For GeO2 (P3_221), the question was at which share of Ge replaced by Ti its mean nearest-neighbour distance would equal 1.7809 Å, within 0.0030 Å. It was answered with PBE calculations run in Quantum ESPRESSO. Runs were possible only at 0, 33.3, 66.7 and 100 %.

The search began at 0 %, which gave 1.7655 Å. The value from the first run, made at the edge of the available settings, was too low. This left settings on one side only. 33.3 % came next and gave 1.7662 Å.

The step had been in the right direction but too short. A run at 66.7 %, further along, gave 1.7819 Å. The result matched the target of 1.7809 Å within the tolerance, and no further runs were made.

The following table records every run described above, in order of execution.

```json
[
  {"share replaced (%)": 0, "mean nearest-neighbour distance (Å)": 1.7655},
  {"share replaced (%)": 33.3, "mean nearest-neighbour distance (Å)": 1.7662},
  {"share replaced (%)": 66.7, "mean nearest-neighbour distance (Å)": 1.7819}
]
```